HfNi2Si2 (I4/mmm): volume per atom as controlled by biaxial strain in the (001) plane

Target: a volume per atom of 13.500 Å³ ± 0.030 Å³ for HfNi2Si2 (I4/mmm). The setting varied is biaxial strain in the (001) plane, and each run is a PBE calculation in VASP 6.6.1. The available settings are limited to -2.4, -1.2, 0, +1.2 and +2.4 %.

At +1.2 %, the starting point, the result is 13.796 Å³. It is known that stretching a crystal usually gives it more volume. As the value at this point was too high, -1.2 % was chosen next and returned 13.488 Å³. The value is accepted, being within the tolerance, and the search ends.